Using the biaxial strain in the (001) plane to bring the strain normal to the plane of K2Te (antifluorite) to a chosen value

What we set out to find was the biaxial strain in the (001) plane that brought the strain normal to the plane of K2Te (antifluorite) to -0.766 % within 0.200 %, using WC calculations in GPAW. Only the settings -2, -1, +1 and +2 % are admissible for the calculations.

At -2 %, the starting point, the calculation gave 1.576 %. Since a crystal that is stretched in a plane usually gets thinner across it, and our value was too high, we went to +1 % next. It came out at -0.751 %. This was close enough to -0.766 %, so no further runs were needed.